The aim is to find the biaxial strain in the (001) plane that brings the band gap of SrCa3Zn2N4 (Amm2) to 1.19 eV within 0.01 eV, using LAK calculations performed in VASP. The crystal structures had been relaxed beforehand with r2SCAN. The available runs are restricted to the settings -0.75, 0, +0.75 and +1.5 %.

Starting at 0 %, the calculation returns 1.15 eV. The result lies below the target. To establish the direction, a second calculation is carried out at +0.75 %, which yields 1.19 eV. With this result the target of 1.19 eV is met within the tolerance, and the search ends.